**Finding a crystal with a set minimum direct gap among crystals that contain scandium**

Among 12 crystals that contain scandium, we looked for a minimum direct gap of 5.300 eV to within 0.200 eV, calculating one candidate at a time with r2SCAN+D3(BJ) in VASP 6.6.1. From earlier calculations we had the following values of formation energy for the candidates.

```json
[
  {"candidate": "Sc2CdSnO6 (P-3m1)", "formation energy (eV/atom)": -2.5811},
  {"candidate": "ScSbSe3 (R3m)", "formation energy (eV/atom)": -1.1025},
  {"candidate": "ScAlSe3 (P3m1)", "formation energy (eV/atom)": -1.4696},
  {"candidate": "ScSb3Te2Se4 (Cm)", "formation energy (eV/atom)": -0.6492},
  {"candidate": "ScHO2 (P2_1/m)", "formation energy (eV/atom)": -2.8506},
  {"candidate": "Sc2Te2S (Cm)", "formation energy (eV/atom)": -1.4917},
  {"candidate": "ScB7N8 (Cm)", "formation energy (eV/atom)": -1.2410},
  {"candidate": "ScHO2 (Pnma)", "formation energy (eV/atom)": -2.8796},
  {"candidate": "ScHO2 (P6_3/mmc)", "formation energy (eV/atom)": -2.8109},
  {"candidate": "ScB5N6 (P-62m)", "formation energy (eV/atom)": -1.1277},
  {"candidate": "ScAlCl6 (R3)", "formation energy (eV/atom)": -2.1428},
  {"candidate": "Sc3SbTe4Se2 (Pm)", "formation energy (eV/atom)": -1.2441}
]
```

Among crystals that contain scandium, a higher formation energy had mostly gone with a smaller minimum direct gap in earlier results, and we chose candidates accordingly.

First calculated was Sc2Te2S, with a minimum direct gap of 0.352 eV. Since the result was too low, we chose ScHO2 (Pnma), with a lower formation energy (-2.8796 eV/atom). Its result was 5.270 eV. So this was the crystal in question, found after two runs.